Adjusting the biaxial strain in the (110) plane to set the lattice thermal conductivity at 300 K of MgZnO2 (P4/mmm)

Using VASP with PBEsol, we search for the biaxial strain in the (110) plane at which the lattice thermal conductivity at 300 K of MgZnO2 (P4/mmm) comes to 15.41 W/(m K) within 0.30 W/(m K). Runs can be carried out at 0, +0.8, +1.6 and +2.4 % but not in between or beyond these settings.

At 0 %, the starting point, the result is 17.74 W/(m K). Next came +1.6 %, which gave 13.50 W/(m K). It was chosen because the first run, made at the outermost setting, had produced a value that was too high, leaving only the settings on one side. From a linear estimate based on the last two runs, the target lies at about +0.88 %. Running at +0.8 %, the nearest available setting, yields 15.48 W/(m K). The result falls within the tolerance, which completes the search in three runs.